At which biaxial strain in the (001) plane does the band gap of CdMoTeO6 (P-42_1m) reach 2.912 eV, within 0.004 eV? To answer this, calculations with rev-vdW-DF2 in CP2K 2026.2 are run at several settings. The calculations, however, can only be carried out at -4.5, -3, -1.5 and 0 %, and at no other settings.

We begin at -3 %, where the calculation yields 2.959 eV. So far the value is above the target. To learn which way to go, we make a second run at 0 %, and it returns 2.994 eV. That step was in the wrong direction, and a run on the other side, at -4.5 %, yields 2.911 eV. This lies within the tolerance of the target, so the search ends here. An interpolation between the runs places the setting for exactly 2.912 eV at about -4.47 %.

The runs described above are gathered in the table that follows, arranged in the order in which they were performed.

| strain (%) | band gap (eV) |
|---|---|
| -3 | 2.959 |
| 0 | 2.994 |
| -4.5 | 2.911 |